I am searching 11 crystals of three elements for a volume per atom of 47.2 Å³, within 0.8 Å³, calculating one candidate at a time with WC in SIESTA.

For each candidate I already have the mean atomic mass:

| candidate | structure | mean atomic mass (u) |
|---|---|---|
| NaAuCl2 | P4/mmm | 72.72 |
| CoPt3B4 | Pm | 85.93 |
| Ca2SO | Pmma | 32.05 |
| AlCo3C | Pm-3m | 43.16 |
| In2AsBr3 | P4/mmm | 90.71 |
| TlCuS2 | P-4m2 | 83.01 |
| AlSb2P3 | P-6m2 | 60.57 |
| KBaI3 | Pnma | 111.43 |
| CdTiO3 | R-3 | 41.65 |
| Cu3PtAs2 | P-4m2 | 89.26 |
| CdNiSb4 | P2_1/c | 109.69 |

I go by a trend among crystals of three elements: a higher mean atomic mass usually comes with a larger volume per atom. Starting with Cu3PtAs2, I get a volume per atom of 14.8 Å³. Too low. I moved to KBaI3, whose mean atomic mass is higher (111.43 u), and got 47.0 Å³. Close enough to 47.2 Å³. This is the one.